Screening crystals of space group P-3m1 that contain oxygen for volume per atom

Exercise: which of 9 crystals of space group P-3m1 that contain oxygen has a volume per atom of 14.60 Å³, within 0.30 Å³? The volume per atom is calculated one candidate at a time with PBEsol in VASP. The candidates and their known mean atomic masses:

| candidate | mean atomic mass (u) |
|---|---|
| K3Cr2CuO8 | 29.49 |
| Ga2InBiO6 | 55.92 |
| Ba3CaTa2O9 | 63.86 |
| Ba3Nb2PbO9 | 63.27 |
| Sr3SO2 | 54.49 |
| FeNi2O3 | 36.87 |
| Mg2NbO3 | 31.59 |
| Ba3ZrTi2O9 | 49.53 |
| Li2MnO2 | 20.16 |

The choice is guided by a trend seen in earlier results for crystals of space group P-3m1 that contain oxygen: a higher mean atomic mass mostly comes with a larger volume per atom.

A first calculation, for Li2MnO2, yields a volume per atom of 9.10 Å³. The result is below target, so a higher mean atomic mass is called for. Ba3ZrTi2O9 has 49.53 u and comes out at 13.29 Å³. A linear estimate based on the last two runs points to a mean atomic mass of about 58.71 u. Ga2InBiO6, at 55.92 u, is the nearest remaining choice and gives 12.46 Å³. This departs from the rule of thumb, since the result for Ga2InBiO6 moved away from the target. The mean atomic mass is not all that counts. The search continues. Since the result falls short of the target, the next candidate has a higher mean atomic mass. We take Ba3CaTa2O9 (63.86 u) and find 14.60 Å³. The condition is satisfied, and the search is complete after four runs.